### In-plane stress of NiCu5 (C2/m) as a function of biaxial strain in the (001) plane

The target is an in-plane stress of 5.455 GPa for NiCu5 (C2/m), with a tolerance of 0.600 GPa. The setting varied is biaxial strain in the (001) plane, and each point is calculated with PET-OMAD-S in UPET. Calculations are available only at -2, -1, +1 and +2 %.

The first run, at +1 %, gives 2.902 GPa.

The search moves to +2 %, because the value is too low and more stretching needs more tensile stress. The result there is 5.448 GPa.

The value of 5.448 GPa at +2 % is within tolerance, so the search stops after two runs.